The aim is to find the pressure that gives Ba2SrSi6N2O12 (P3) a lattice parameter c of 6.0632 Å, to within 0.0200 Å. We run calculations with MACE-MPA-0 in MACE to find it. The runs are limited to 0, 3, 6 and 12 GPa.

We begin with a run at 0 GPa. It gives 6.4939 Å.

It is known that pressure usually shortens the lattice parameters. The current value is too high, so the next setting was 3 GPa. This run gave 6.3739 Å.

Fitting a straight line to the last two runs, we expect the target at about 10.8 GPa. We run at 12 GPa, as close as we can get. The result is 6.0702 Å.

So the target of 6.0632 Å is met within the tolerance. It took three runs.